**Choosing one of the crystals of space group P4/mbm by its volume per atom**

My aim was to find a crystal among 10 crystals of space group P4/mbm with a volume per atom of 21.3 Å³, allowing a deviation of 0.3 Å³. Each candidate was calculated separately with PBE in CP2K 2026.2. Before calculating anything, I listed the known mean atomic mass of every candidate.

```
candidate	mean atomic mass (u)
LiHg2Si2	92.9
SrHfO3	62.8
LiTaO3	47.2
SrTiO3	36.7
Hf2AlNi2	100.3
Lu2InPd2	135.5
Hf2Ni2Sn	118.6
Sr2ZrHfO6	54.1
NaNbO3	32.8
NaTaO3	50.4
```

I chose the next candidate based on earlier results for crystals of space group P4/mbm, where a higher mean atomic mass usually comes with a larger volume per atom.

1. For SrTiO3, the first candidate, I got a volume per atom of 12.3 Å³.
2. This was too low, so I chose a crystal with a higher mean atomic mass next: Lu2InPd2, whose mean atomic mass is 135.5 u. It gave 21.4 Å³.

I took this crystal as the answer, having made two runs.